### Finding a crystal with the wanted band gap among crystals that contain nitrogen

I looked for a crystal among 10 crystals that contain nitrogen with a band gap of 2.38 eV, give or take 0.09 eV. Each candidate was calculated in turn with RPBE in GPAW 26.7.0. I used structures that had already been relaxed with PBEsol. I had the mean atomic mass for every candidate beforehand. Here it is:

```
candidate	mean atomic mass (u)
HfGeN2 (P4/mmm)	69.78
Zr7WN8 (P-3m1)	58.40
Ga3AsPN (P3m1)	54.85
YAlN2 (I4_1/amd)	35.98
WMo2N3 (P-6m2)	69.63
Al2GaB2N5 (Cm)	21.53
Sr2TiBr2N2 (I4/mmm)	58.70
B2PN (R3m)	16.65
Sc3GaIn2N6 (Pm)	43.19
SiGe5N8 (R-3m)	35.95
```

Earlier results for crystals that contain nitrogen show that those with a higher mean atomic mass mostly have a smaller band gap. I used this to guide the choice. First candidate: Ga3AsPN, with 0.00 eV. Too low. I moved to Al2GaB2N5, whose mean atomic mass is lower at 21.53 u, and got 3.09 eV. To bring the value down I chose SiGe5N8, with a higher mean atomic mass (35.95 u). It gives 2.32 eV. That is close enough to 2.38 eV, so the search ends with this crystal.